Which of 14 crystals of space group P-3m1 has a density of 12.177 g/cm³, to within 0.400 g/cm³? We calculate the density with SevenNet-0 in SevenNet 0.13.0, one candidate at a time. As a guide, the following table lists the mean atomic mass of each candidate, which is known beforehand.

| candidate | mean atomic mass (u) |
|---|---|
| Na2PtC2 | 53 |
| Ni3IrSi2 | 71 |
| Al2Co | 38 |
| Zr2VCN2 | 46 |
| TiGeO4 | 31 |
| Cd2SnSe3 | 97 |
| NaNbO2 | 37 |
| Al2GaF9 | 25 |
| Cu3Pt2 | 116 |
| Fe8CoNi3 | 57 |
| HfNbIn2Si2 | 93 |
| Co2NiW3 | 121 |
| TiMnP2 | 41 |
| Lu2Ge2O5 | 64 |

Earlier results for crystals of space group P-3m1 show that those with a higher mean atomic mass mostly have a higher density. This guides the choice of the next candidate. The search begins with HfNbIn2Si2, which gives 8.115 g/cm³. Too low. The next candidate, Cu3Pt2, has a higher mean atomic mass (116 u) and gives 12.428 g/cm³. So this crystal is the answer, matching 12.177 g/cm³ closely enough.